Which crystal, of 12 crystals that contain indium, reaches a Young's modulus of 264.3 GPa, within 8.0 GPa? Candidates are calculated singly with PET-OMat-S in UPET.

The table lists the formation energy of each candidate, taken from earlier calculations.

| candidate | formation energy (eV/atom) |
|---|---|
| Zr2InCoNi (Cmmm) | -0.456 |
| Al6InSb7 (R3m) | -0.133 |
| YSc3AlInN6 (Cm) | -1.359 |
| Ga2In3P5 (R3m) | -0.275 |
| MnAlIn (Fmmm) | -0.011 |
| Al4InN5 (Immm) | -0.840 |
| Al2GaInSb4 (P-4m2) | -0.127 |
| Ga3InSbAs3 (Pmm2) | -0.233 |
| AlGa10InSb8As4 (P1) | -0.181 |
| In2AuSb3 (Cc) | -0.003 |
| Sc2Ga3InN6 (P31m) | -0.750 |
| AlIn2As3 (I-4m2) | -0.301 |

The choice is guided by earlier results for crystals that contain indium: where the formation energy is higher, the Young's modulus is mostly lower. Al6InSb7 comes first. Its Young's modulus is 64.9 GPa. The last result is too low. A lower formation energy points to Sc2Ga3InN6 (-0.750 eV/atom), which gives 163.1 GPa. Too low. Next comes YSc3AlInN6, with a lower formation energy of -1.359 eV/atom. Result: 259.8 GPa. This is the crystal that was looked for, so the search ends.